This record follows a search for the strain along [001] under uniaxial stress that brings the Fermi velocity of TiN (rock salt) to 6.905 ×10⁵ m/s, within 0.020 ×10⁵ m/s. All runs used PBE in CP2K 2026.2. Calculations are available only at the following settings: -3, -1.5, 0, +1.5 and +3 %.

At 0 %, the first run gives 7.007 ×10⁵ m/s. Too high. Since one point says nothing about the direction, we make a second run at -1.5 %, which gives 7.067 ×10⁵ m/s. The last two runs, joined by a straight line, point to about +2.5 %. The nearest available setting is +3 %. It gives 6.823 ×10⁵ m/s. From a linear estimate based on the last two runs, the target should lie at about +1.5 %. Running at +1.5 %, the closest available setting, gives 6.916 ×10⁵ m/s. That is close enough to the target of 6.905 ×10⁵ m/s, and the search ends after four runs.